# Finding the pressure that gives MgCu2SiO4 (P-3m1) the wanted density

The question here is at which pressure the density of MgCu2SiO4 (P-3m1) reaches 4.710 g/cm³, within 0.020 g/cm³. We answer it with PBE calculations in CP2K. Only a fixed set of settings is available for runs, namely 0, 3, 6 and 9 GPa.

The first run, at 0 GPa, gives 4.482 g/cm³.

We know that pressure raises the density. With the current value too low, that points toward 3 GPa, which comes out at 4.596 g/cm³.

Drawing a straight line through the last two results puts the target near 6.0 GPa. We run the closest setting, 6 GPa, and get 4.702 g/cm³.

With that, the result is inside the tolerance and no further runs are needed.